Finding a crystal with a set electron affinity among films with (11-20) faces

Using HSE06 in VASP, we calculate the electron affinity of 16 films with (11-20) faces one by one until a value of 2.33 eV, within 0.05 eV, turns up. All structures used here come from a prior relaxation with PBEsol. For each candidate, the band gap from earlier calculations is listed here.

```
candidate           crystal structure                     film  band gap (eV)
Ge2SnS3(11-20)                   P3m1                    7.7 Å          1.406
MgS2(11-20)                      R-3m                    5.9 Å          2.148
Pb3SeS2(11-20)                  P-3m1                    4.2 Å          2.329
MgCdTe2(11-20)                    R3m                    4.6 Å          3.187
CdHgTeS(11-20)                   P3m1                    6.6 Å          2.156
Na2BiSbS4(11-20)                    –   8 Å, Sb at the surface          2.404
GdGaO3(11-20)                       –   7 Å, Ga at the surface          3.149
Ca6Zn4S5F10(11-20)                  –  10 Å, Zn at the surface          3.817
MgHgTeSe(11-20)                   R3m                   11.1 Å          1.725
Mg3Te2S(11-20)                  P-3m1                   10.0 Å          1.198
MgZn3O4(11-20)                   P3m1                    8.1 Å          3.342
LiCuBrCl(11-20)                  P3m1                    5.8 Å          4.194
AlAs(11-20)                  wurtzite                    8.0 Å          2.350
MgZn2S3(11-20)                   P3m1                    3.9 Å          4.056
Ge2TeS(11-20)                     R3m                    8.0 Å          1.165
SiGe3(11-20)                     P3m1         11.9 Å, H-capped          1.546
```

The choice is guided by earlier results for films with (11-20) faces, where a larger band gap mostly went along with a smaller electron affinity.

Candidate one: MgCdTe2(11-20). Result: 2.97 eV.

That result is too high, so a crystal with a larger band gap comes next: LiCuBrCl(11-20), whose band gap is 4.194 eV. It gives 2.36 eV.

This crystal meets the target, and the search ends after two runs.